The aim is a lattice parameter a of 3.465 Å (tolerance 0.002 Å) for YGaN2 (P-4m2), to be reached by adjusting the pressure. All runs are carried out with UPET at the PET-MAD-S 1.6 level. Only the settings 0, 2.5, 5 and 7.5 GPa can be used for runs.

The search is begun at 0 GPa, where 3.485 Å is found. A value that is too high has been obtained up to this point. Given that pressure usually shortens the lattice parameters, the next run is made at 5 GPa. The result is 3.457 Å. From a straight line through the two latest points, the target is expected at about 3.6 GPa. A run at 2.5 GPa, the nearest possible setting, gives 3.469 Å. The search ends without a suitable setting. The neighbouring settings 2.5 GPa and 5 GPa give results on either side of the target, 3.465 Å, and both lie outside the tolerance. The nearest result, 3.469 Å, belongs to 2.5 GPa. Linear interpolation places the target at about 3.3 GPa.

In the table below, each run is given in the order in which it was performed.

| pressure (GPa) | a (Å) |
|---|---|
| 0 | 3.485 |
| 5 | 3.457 |
| 2.5 | 3.469 |